### Setting the biaxial strain in the (0001) plane for a target mean nearest-neighbour distance in GeSn2Te3 (P-3m1)

The task is to find the biaxial strain in the (0001) plane at which GeSn2Te3 (P-3m1) has a mean nearest-neighbour distance of 3.0608 Å, within 0.0020 Å. Calculations with PBEsol, run in GPAW 26.7.0, provide the answer. The available runs cover -2, -1, 0, +1 and +2 % and nothing in between.

At −1 %, the first calculation yields 3.0388 Å. So far the result is too low, and stretching a crystal usually moves its atoms apart. That points the search toward +1 %, where the value becomes 3.0600 Å. This result falls inside the tolerance, and the search stops here.